Sought: the pressure that brings the mean nearest-neighbour distance of Na3LiZn2S4 (Imm2) to 2.430 Å, within 0.009 Å. Each run uses SevenNet-0 in SevenNet. Only the settings 0, 5, 10 and 20 GPa are available for calculation, and no values in between can be run.

Starting at 10 GPa, the result is 2.379 Å. It is known that pressure usually brings the atoms closer together. Because the current value is too low, the next run used 0 GPa and obtained 2.495 Å.

By a straight line through the last two runs, the target lies at about 5.6 GPa. Taking the nearest setting, 5 GPa, the result is 2.424 Å. This is within the tolerance. The search is complete after three runs.